**Exercise: screening crystals that contain germanium for a chosen mean nearest-neighbour distance**

The task is to find, among 8 crystals that contain germanium, a crystal whose mean nearest-neighbour distance is 1.956 Å within 0.006 Å. I run PBEsol+U in SIESTA for one candidate after another. The mean atomic mass of each candidate is already known and listed below.

| candidate | structure | mean atomic mass (u) |
|---|---|---|
| Si2GeO6 | C222 | 24.98 |
| ZrGeO4 | I-4m2 | 37.98 |
| GeSnO4 | Cmmm | 42.56 |
| GeO2 | rutile | 34.88 |
| TiGeO4 | Cmmm | 30.75 |
| TiGeN2O | Cc | 32.90 |
| SiGeO4 | Cmmm | 27.45 |
| SiGeO4 | P2_1/c | 27.45 |

I choose the candidates using a trend from earlier results: among crystals that contain germanium, the mean nearest-neighbour distance is mostly larger where the mean atomic mass is higher.

Starting with SiGeO4 (Cmmm), I find 1.815 Å. The result is below the target. I therefore choose GeO2, with a higher mean atomic mass of 34.88 u, and get 1.903 Å. By a straight line through the two latest results, the target should lie at a mean atomic mass near 39.35 u. The remaining crystal closest to this is ZrGeO4 (37.98 u). Its result is 1.953 Å. This is the crystal I was looking for, so the search ends after three runs.